LDA calculations in GPAW, one candidate at a time, seek a volume per atom of 17.17 Å³ (within 0.60 Å³) among 14 crystals that contain yttrium. Each candidate's mean atomic mass is known beforehand and listed below.

| candidate | mean atomic mass (u) |
|---|---|
| YRh2 (cubic Laves) | 98.2 |
| LaYRu6B4 (P6/mmm) | 73.1 |
| Y2Ni2SiTe (R3m) | 75.1 |
| LaYTaNbO8 (C2) | 52.5 |
| Lu3YNi4Sb4 (P-43m) | 111.3 |
| YGaPb (half-Heusler) | 121.9 |
| Y2Si2O7 (C2/m) | 31.5 |
| LuYCo6B4 (P6/mmm) | 55.1 |
| YRh3C (Pm-3m) | 81.9 |
| YPt2 (cubic Laves) | 159.7 |
| YIn (CsCl type) | 101.9 |
| YPb3 (Cu3Au type) | 177.6 |
| YAlRh3 (cubic perovskite) | 84.9 |
| LuYAl2O6 (I-42m) | 41.4 |

Among crystals that contain yttrium, those with a higher mean atomic mass have mostly had a larger volume per atom in earlier results, and the choice of candidates follows this.

The search starts with LuYAl2O6, whose volume per atom comes out as 9.65 Å³. Too low, hence a higher mean atomic mass. YRh2, at 98.2 u, gives 16.80 Å³. The value falls inside the tolerance, so the search stops with this crystal.